Which of these 13 crystals that contain indium reaches a formation energy of -0.930 eV/atom, within 0.060 eV/atom? Candidates are calculated singly with LDA in SIESTA. Start from mean nearest-neighbour distance, known for each candidate from earlier calculations.

| candidate | mean nearest-neighbour distance (Å) |
|---|---|
| InSbTe2S (R3m) | 2.8557 |
| ZnInPS (R3m) | 2.3817 |
| Al2Ga5InS8 (P3m1) | 2.3455 |
| AlIn3AsP3 (Pmmm) | 2.6264 |
| InP (rock salt) | 2.7251 |
| Ga2In3AsN4 (R3m) | 2.1073 |
| Al2InSb2As (P3m1) | 2.6149 |
| Sc2GaInSe6 (P-6m2) | 2.6080 |
| InSbTeSe2 (Cm) | 2.8343 |
| In2W2SiP (Amm2) | 2.5599 |
| InGeBiTe4 (I-4m2) | 2.9653 |
| Y2ScInN4 (P2/m) | 2.3138 |
| Ti2InN (P6_3/mmc) | 2.2832 |

Earlier results for crystals that contain indium show that a larger mean nearest-neighbour distance mostly goes with a higher formation energy. This guides the choice.

1. First, InSbTeSe2. Its formation energy comes out as -0.325 eV/atom.
2. Since the value is too high, Sc2GaInSe6 follows, its mean nearest-neighbour distance being smaller at 2.6080 Å. It yields -0.943 eV/atom.

Its value matches -0.930 eV/atom within the tolerance, so this is the crystal looked for.